Finding the biaxial strain in the (100) plane that gives Mn6GaAuC2 (P4/mmm) the wanted maximum atomic spin moment

The question is at which biaxial strain in the (100) plane the maximum atomic spin moment of Mn6GaAuC2 (P4/mmm) reaches 2.72 μB, within 0.01 μB. I answered it with PBE calculations in the unnamed plane-wave code. Any run would have to use one of -0.5, 0, +0.5 and +1 %.

At 0 %, the first result is 2.65 μB. That lies below the target. A second run at +0.5 % was needed to find the direction. It gives 2.69 μB. A straight line through the last two runs reaches the target at about +0.88 %. The nearest available setting is +1 %, which gives 2.72 μB. This one is within the tolerance. The search is finished.

Here are all the runs, in the order I made them.

```
strain (%),max. spin moment of an atom (μB)
0,2.65
0.5,2.69
1,2.72
```